To find which of 15 crystals that contain lead had a volume per atom of 17.939 Å³ (tolerance 0.900 Å³), I calculated the volume per atom candidate by candidate using SevenNet with SevenNet-l3i5.

I already had the mean atomic mass for all candidates:

\begin{tabular}{lr}
\hline
candidate & mean atomic mass (u) \\
\hline
Nb6PbS16 (Amm2) & 55.55 \\
Ba3PbS2O10 (Cm) & 52.71 \\
BaZr2PbO6 (Amm2) & 62.30 \\
TiNbPb2O6 (R3m) & 65.12 \\
TaNbAl2Pb4O12 (I4/mmm) & 67.43 \\
TiPbSO2 (Pmm2) & 63.83 \\
K2Pb2CS (P3m1) & 89.44 \\
AuHgPb8 (C222) & 205.52 \\
ZrTi2PbO6 (R32) & 49.02 \\
SnPb2O4 (P4\_2/mbc) & 85.30 \\
Hf3PbSe8 (Cmmm) & 114.54 \\
SrHfTiPbO6 (Pmmm) & 61.72 \\
ZrSnPb2O6 (Pm) & 72.03 \\
CsPbI3 (cubic perovskite) & 144.16 \\
Si2Sn3Pb3 (P3m1) & 129.24 \\
\hline
\end{tabular}

In earlier results for crystals that contain lead, the volume per atom was mostly larger when the mean atomic mass was higher, which I used to pick the next candidate.

The search began with K2Pb2CS, for which I got 28.225 Å³. That was too high, so I took a crystal with a lower mean atomic mass next: ZrTi2PbO6, with a mean atomic mass of 49.02 u. It gave 12.117 Å³. Joining the last two results with a straight line gave about 63.63 u for the mean atomic mass needed. I picked TiPbSO2 (63.83 u), the nearest one left, and got 16.734 Å³. The last two points, on a straight line, pointed to a mean atomic mass of about 67.70 u. Among the remaining crystals, TaNbAl2Pb4O12 with 67.43 u was closest. It gave 12.641 Å³. The step to TaNbAl2Pb4O12 led away from the target, against expectation, so the mean atomic mass did not tell the whole story. The search continued. Since the value was too low, I went for SnPb2O4, with a higher mean atomic mass of 85.30 u. It came out at 18.314 Å³. Since that was close enough to 17.939 Å³, this crystal was the one sought.